## Which strain along [001] under uniaxial stress gives Na3MnPCO7 (P2_1/m) the wanted uniaxial stress

I looked for the strain along [001] under uniaxial stress at which the uniaxial stress of Na3MnPCO7 (P2_1/m) comes to −0.86 GPa, within 0.20 GPa, using MACE-MPA-0 in MACE. We can only run the calculations at -2, -1, +1 and +2 %.

At +1 %, the first run gives 0.85 GPa. The value so far is too high. Since more stretching needs more tensile stress, the next run was −2 %, which gave −1.81 GPa.

A linear estimate through the last two runs gives about −0.9 %. −1 % is the nearest setting there, with −0.90 GPa. That is within the tolerance of the target, so the search ends here.